The aim was to find the biaxial strain in the (001) plane at which the density of CoNiSiGe (Pmn2_1) reached 7.291 g/cm³, within 0.010 g/cm³. This was done with PBE calculations in GPAW 26.7.0. The calculations were restricted to the settings -3.6, -2.4, -1.2 and 0 %, and no other values were accessible.

The first run, at 0 %, gave 7.115 g/cm³. The value so far was too low. Since stretching a crystal usually lowers its density, the next run used -1.2 %, which gave 7.204 g/cm³. A straight line through the last two runs reached the target at about -2.4 %. The nearest available setting was -2.4 %, which gave 7.291 g/cm³. The result lay within the tolerance of the target, so the search for 7.291 g/cm³ was complete after three runs.